# Biaxial strain in the (001) plane as a control parameter for the minimum optical phonon frequency of NaLiO (P4/nmm)

The biaxial strain in the (001) plane at which the minimum optical phonon frequency of NaLiO (P4/nmm) reaches 192.42 cm⁻¹, within 2.00 cm⁻¹, was determined from PBEsol calculations performed with Quantum ESPRESSO. Runs can be performed only at the settings -2.4, -1.6, -0.8 and 0 %, and no intermediate values are accessible.

The first calculation, performed at −1.6 %, yielded 188.84 cm⁻¹. The first result is below the target, so a second point at −0.8 % was calculated to find the direction of change. A value of 180.54 cm⁻¹ was obtained.

The last step went in the wrong direction, so −2.4 %, on the other side, was tried next. It gave 197.42 cm⁻¹. The search ends without a suitable setting. The target of 192.42 cm⁻¹ lies between the results for the neighbouring settings −2.4 % and −1.6 %, but neither of them is within the tolerance. The closest result, 188.84 cm⁻¹, is obtained with −1.6 %. Linear interpolation between the two results places the target at approximately −1.93 %.